A target elastic constant C11 among crystals that contain bromine

I searched 13 crystals that contain bromine for an elastic constant C11 of 38 GPa, allowing 2 GPa either way, calculating one candidate at a time with MACE-MPA-0 in MACE 0.3.16. For reference, this table shows the mean nearest-neighbour distance of each candidate from earlier calculations.

| candidate | mean nearest-neighbour distance (Å) |
|---|---|
| Mg2AsBr (R-3m) | 2.76 |
| LiCrAsBr (P3m1) | 2.62 |
| RbPb2AsBr2 (P-6m2) | 3.24 |
| CuAgIBr (R3m) | 2.59 |
| Mg2SnPBr3 (P4/mmm) | 2.83 |
| Mg2BiBr (R-3m) | 2.97 |
| Cd2AsBr (R-3m) | 2.88 |
| Y2PBr2Cl (P4/mmm) | 2.80 |
| Hg2AsBr (R-3m) | 2.91 |
| Cs4GePb3Br12 (Im-3m) | 3.17 |
| ScAgPBr (R3m) | 2.62 |
| CsSnI2Br (P4/mmm) | 3.30 |
| Zn2AsBr (R-3m) | 2.67 |

Earlier results show that, among crystals that contain bromine, a larger mean nearest-neighbour distance mostly goes with a lower elastic constant C11. This guided which candidate I tried next. First I calculated Mg2SnPBr3 and got 82 GPa. Too high. I picked CsSnI2Br next, with a larger mean nearest-neighbour distance of 3.30 Å, and obtained 38 GPa. This crystal is the one I was looking for, so the search ends here.